### SiTe2 (I-42d): electron affinity controlled by thickness of a film with (110) faces

We sought the thickness of a film with (110) faces at which the electron affinity of SiTe2 (I-42d) reaches 4.524 eV within 0.008 eV, using PBEsol calculations in GPAW 26.7.0. Calculations are available only at the following settings: 6.7, 11.1, 15.5 and 20 Å.

The search started at 11.1 Å with a result of 4.505 eV. This is too low, and since the direction of change is not yet known, a second run was made at 6.7 Å. It gives 4.153 eV. The last step went in the wrong direction, so the next run was made on the other side, at 15.5 Å. It gives 4.526 eV. This agrees with the target of 4.524 eV within the tolerance, and the search ends after three runs.